Here we search 9 crystals of three elements for a maximum zone-centre phonon frequency without LO shift of 439.54 cm⁻¹. The tolerance is 20.00 cm⁻¹. We calculate one candidate after the other with PBE+D3(BJ) in VASP 6.6.1.

Each candidate comes with a known mean atomic mass, listed here:

```
candidate                  mean atomic mass (u)
AlBiO3 (cubic perovskite)                    57
In4Se3S (Cm)                                 91
TaReS4 (Pm)                                  83
Mo2Se3S (P3m1)                               77
In4SeS3 (P1)                                 79
KNbCl6 (F-43m)                               43
Hf3Se2S4 (C2/m)                              91
VBiC2 (R3m)                                  71
Al2SeS (P3m1)                                41
```

Earlier results give us a rule of thumb for crystals of three elements. When the mean atomic mass is higher, the maximum zone-centre phonon frequency without LO shift is mostly lower. This guides which candidate we try. First up is In4Se3S, with a maximum zone-centre phonon frequency without LO shift of 269.91 cm⁻¹. That is too low. So next we pick a crystal with a lower mean atomic mass: Mo2Se3S, at 77 u. It gives 432.30 cm⁻¹. The calculation for Mo2Se3S gives 432.30 cm⁻¹, which meets the target. The search took two runs.